Target: electron affinity = 4.82 eV ± 0.10 eV. Candidates: 16 films with (100) faces that contain sulfur. Method: PBE in GPAW 26.7.0, one candidate per run. Values of band gap for the candidates, from earlier calculations:

\begin{tabular}{lrrr}
\hline
candidate & crystal structure & film & band gap (eV) \\
\hline
Zn3SO2(100) & Imm2 & 5.2 Å & 1.869 \\
Si3S2O4(100) & – & 8 Å, S at the surface & 4.511 \\
MgBe2Pb2S5(100) & C2/m & 19.3 Å & 0.480 \\
In4SeS5(100) & C2 & 9.7 Å & 0.822 \\
Cd3Se2S(100) & Imm2 & 4.3 Å & 2.155 \\
Pb3SeS2(100) & C2/m & 12.9 Å & 1.002 \\
Al2SeS(100) & Pmn2\_1 & 3.7 Å & 2.179 \\
CdSO4(100) & Pmn2\_1 & 13.2 Å & 2.745 \\
TlBiSeS(100) & C2/m & 7.5 Å & 0.909 \\
Cs2C2SN2O(100) & – & 8 Å, O at the surface & 4.121 \\
KLi2PS4(100) & I-42m & 9.8 Å & 2.569 \\
Zn4CdTe4S(100) & Imm2 & 4.3 Å & 2.506 \\
Pb5TeS4(100) & C2/m & 12.4 Å & 0.784 \\
Hf2SO3(100) & – & 10 Å, S at the surface & 1.522 \\
Sn3S2O4(100) & – & 7 Å, S at the surface & 0.321 \\
GaCuS2(100) & Pmn2\_1 & 3.8 Å & 1.125 \\
\hline
\end{tabular}

For films with (100) faces that contain sulfur, earlier results indicate that the electron affinity is mostly smaller where the band gap is larger. The search uses this as a guide.

The first run, on Zn4CdTe4S(100), yields 2.98 eV.

The result falls short of the target. The next candidate has a smaller band gap: MgBe2Pb2S5(100) (0.480 eV), giving 4.86 eV.

The tolerance is met, and this crystal is the one looked for. The search took two runs.